# Selection of a crystal by effective electron mass from crystals that contain indium

Which of 9 crystals that contain indium has an effective electron mass of 0.17 mₑ, within 0.01 mₑ? We calculated the effective electron mass with LDA in FLEUR MaX-R8.1, one candidate at a time. Prior to these calculations, the geometries were relaxed with PBEsol.

Values of the minimum direct gap from earlier calculations are collected for all candidates in the following table.

| candidate | structure | minimum direct gap (eV) |
|---|---|---|
| SrLaInO4 | I4mm | 3.6 |
| InBN2 | P-4m2 | 0.9 |
| Sc2AlInN4 | Pmmm | 0.8 |
| YInN2 | P3m1 | 0.7 |
| Sc4InN5 | C2/m | 1.3 |
| Al2GaInN4 | P-42m | 1.9 |
| ScInN2 | C2/m | 1.4 |
| Y2ScInN4 | R3m | 1.4 |
| Lu2InN3 | P-3m1 | 1.9 |

For crystals that contain indium, earlier results indicate that the effective electron mass is mostly larger where the minimum direct gap is larger. The search made use of this relation.

We began with Lu2InN3, for which the effective electron mass is 0.38 mₑ. The value lies above the target. The next candidate, InBN2, has a smaller minimum direct gap of 0.9 eV and gives 0.17 mₑ. The result lies within the tolerance, and this crystal is therefore the one sought.